# Locating the strain along [0001] under uniaxial stress at which B3SbAs2 (P3m1) reaches a target minimum direct gap

B3SbAs2 (P3m1): the strain along [0001] under uniaxial stress is sought at which the minimum direct gap equals 1.851 eV within 0.007 eV. Runs use MS2 in GPAW 26.7.0. Before these calculations, all structures had been relaxed with PBEsol. The available settings are limited to -2.4, -1.6, -0.8 and 0 %.

At -0.8 % the result is 1.957 eV. Since the value is too high and a single run gives no direction, the next run is at 0 %. Result: 2.004 eV. A straight line through the last two runs reaches the target at about -2.60 %. The nearest available setting, -2.4 %, gives 1.856 eV. The target was 1.851 eV. This result is within tolerance, and the search stops here.